Task: find, among 9 crystals that contain sulfur, a crystal whose bulk modulus is 21.1 GPa (tolerance 4.0 GPa). Method: PET-OMat-S, program: UPET 0.3.1, one candidate per run. Earlier calculations give the mean nearest-neighbour distance for each candidate, as listed below.

```
candidate   structure  mean nearest-neighbour distance (Å)
K3SF            Pm-3m                               2.7587
CdZnS2           P3m1                               2.4131
Sn4Te2SeS        P2/m                               3.0348
Al2GaTe2S2         Pm                               2.4495
Cu6AsPS8           Pm                               2.2191
GaMo4Se4S4         Cm                               2.3859
ZrPdTe2S2        P2/m                               2.6112
TiWCS           P-6m2                               2.2452
Ni2SeS          P-3m1                               2.4294
```

For crystals that contain sulfur, earlier results indicate that the bulk modulus is mostly lower where the mean nearest-neighbour distance is larger. The choice of candidates follows this trend.

The search begins with ZrPdTe2S2, which gives 34.5 GPa.

The last result is too high, so the next candidate has a larger mean nearest-neighbour distance: K3SF, with 2.7587 Å. It gives 23.2 GPa.

This crystal meets the target 21.1 GPa within the tolerance, so it is the one sought. The search ends after two runs.